## Dependence of the volume per atom of VMoTe2S2 (P3m1) on the strain along [1-100] under uniaxial stress

For VMoTe2S2 (P3m1), the strain along [1-100] under uniaxial stress is varied until the calculated volume per atom equals 20.49 Å³ within 0.02 Å³. All runs use PBE+D3(BJ) in the unnamed code. Calculations are available only at the settings -1.5, -0.75, 0, +0.75 and +1.5 %.

A first calculation at -1.5 % gives a value of 20.22 Å³. The value so far is too low. Since stretching a crystal usually gives it more volume, the next run used 0 %, which gave 20.40 Å³. A straight line through the last two runs reaches the target at about +0.75 %. The nearest available setting is +0.75 %, which gives 20.50 Å³. This meets the target of 20.49 Å³ within the tolerance, and the search concludes after three runs.